**Tuning the lattice parameter a of CuSn (NiAs type) through the share of Cu replaced by Au**

The lattice parameter a of CuSn (NiAs type) should come to 4.3124 Å, within 0.0100 Å. The question is which share of Cu replaced by Au achieves this, and PBE calculations in VASP settle it. The calculations could be run only at 0, 25, 50, 75 and 100 %.

The first run, at 0 %, gives 4.1982 Å. The first result, from an end of the range, was too low. All remaining settings lie on one side of it. The next choice is 25 %. That run returns 4.2551 Å. Following a straight line through the last two points leads to about 50 %. The nearest setting on offer is 50 %, and it yields 4.3164 Å. It lies within the tolerance of the target. No further run is needed.